**Finding the biaxial strain in the (0001) plane that gives MgZn2SeS2 (P3m1) its wanted mean nearest-neighbour distance**

The aim is to find the biaxial strain in the (0001) plane at which MgZn2SeS2 (P3m1) attains a mean nearest-neighbour distance of 2.3894 Å, to within 0.0006 Å. Calculations with PET-OMat-S in UPET provide the answer. We restrict the runs to -1, -0.5, 0, +0.5 and +1 %, and no intermediate settings are computed.

At 0 %, the first calculation yields 2.3906 Å.

The current result is too high, and stretching a crystal usually moves its atoms apart. The next run therefore uses −1 % and yields 2.3844 Å.

Between −1 % and 0 % the result crosses the target, so we run −0.5 % next. It yields 2.3876 Å.

Neither −0.5 % nor 0 % brings the result within the tolerance, although the target of 2.3894 Å lies between their values. The search therefore reports 0 % as the closest, with 2.3906 Å, and estimates from a straight line between the two that the target lies at about −0.20 %.